Finding the strain along [11-20] under uniaxial stress that gives Ti3MoSeS7 (P3m1) a chosen volume per atom

This section looks for the strain along [11-20] under uniaxial stress at which Ti3MoSeS7 (P3m1) has a volume per atom of 18.61 Å³. A deviation of 0.02 Å³ is allowed. The calculations use PBE+D3(BJ) in VASP 6.6.1. We were limited to runs at 0, +1.2, +2.4 and +3.6 %.

The search begins at +2.4 %. Here the result is 18.53 Å³. So far the result is too low. Since stretching a crystal usually gives it more volume, the next setting should be +3.6 %. The run with +3.6 % gives 18.62 Å³. This value is close enough to 18.61 Å³. No further runs are needed.